## Screening crystals that contain zinc by formation energy

A formation energy of -2.050 eV/atom, within 0.060 eV/atom, is sought among 12 crystals that contain zinc. The formation energy of each candidate is obtained separately from a MACE-MPA-0 calculation in MACE 0.3.16.

The following table gives, for each candidate, the volume per atom obtained in earlier calculations.

```
candidate	structure	volume per atom (Å³)
Zn6SnO7	Imm2	13.27
Zn2AgBiO4	Pmc2_1	14.17
Mg2ZnCdS4	Pm	23.15
ZnCd3S4	P3m1	24.73
Zn2AlInO5	P6_3/mmc	11.87
Zn4Te2SeS	R3m	25.93
Zn4TeSe3	P-43m	25.26
ZnCdSiGeO6	Pc	9.67
Zn3HgSe4	Cm	25.42
MgZnCd4O6	P3m1	15.39
Zn2CrTe3	Imm2	30.64
Mg2ZnO3	C2/m	9.82
```

Earlier results for crystals that contain zinc show that those with a larger volume per atom mostly have a higher formation energy, and this guides the choice of candidates. The calculation for Zn4TeSe3, the first candidate, yields a formation energy of -0.644 eV/atom. Since the result lies above the target, the next candidate should have a smaller volume per atom. The crystal Mg2ZnO3, with 9.82 Å³, gives -2.368 eV/atom. By a linear estimate from the last two results, the target corresponds to a volume per atom near 12.67 Å³. The closest remaining candidate is Zn6SnO7 (13.27 Å³), which yields -1.458 eV/atom. A linear estimate through the previous two points places the target at a volume per atom near 11.03 Å³. Of the untried candidates, Zn2AlInO5 with 11.87 Å³ lies closest and comes out at -2.044 eV/atom. This meets the target of -2.050 eV/atom within the tolerance, so this crystal is the match, after four runs.